Calculations with PET-OMAD-S in UPET are used to find out at which share of Ni replaced by Pt the lattice parameter a of ScNi (CsCl type) equals 4.55 Å, within 0.01 Å. Only the following settings are available for runs: 0, 33.3, 66.7 and 100 %.

The first run, at 33.3 %, gives 4.48 Å. The value is below the target. With only one run we do not yet know the direction, so we try 100 % and obtain 4.61 Å. The linear estimate from the last two runs is about 69 %. The nearest setting we can use is 66.7 %, and it yields 4.55 Å. This result is close enough to the target of 4.55 Å, and we stop here after three runs.